We go through 12 crystals that contain aluminium one at a time, computing the formation energy with LDA in CP2K, until one lands within 0.07 eV/atom of -1.12 eV/atom. Each candidate comes with a known mean atomic mass, as follows:

| candidate | structure | mean atomic mass (u) |
|---|---|---|
| Al2In2SbAs3 | R3m | 78.77 |
| AlGa2N3 | I-4m2 | 34.74 |
| AlGa5In2As8 | Cm | 75.29 |
| ZnAl2Te4 | P-42m | 89.96 |
| Al4As3P | R3m | 45.46 |
| Sc2AlN3 | I4/mmm | 26.49 |
| Al2SbP | P-4m2 | 51.67 |
| YScAlN3 | I4mm | 33.81 |
| AlGa2In2As5 | Cm | 77.07 |
| Al2GaAs2P | I-4m2 | 50.75 |
| AlGa4Sb5 | Imm2 | 91.47 |
| AlCu | R-3m | 45.26 |

Among crystals that contain aluminium, a higher mean atomic mass mostly goes with a higher formation energy, according to earlier results. The search uses this to pick candidates. First candidate: Al4As3P. Its formation energy comes out at -0.53 eV/atom. That is too high, so we move to a crystal with a lower mean atomic mass: Sc2AlN3, at 26.49 u. It gives -2.05 eV/atom. We fit a straight line to the last two results and find a mean atomic mass of about 38.10 u. Among the rest, AlGa2N3 (34.74 u) is nearest. It gives -1.12 eV/atom. The result meets the target of -1.12 eV/atom, so this crystal is the answer.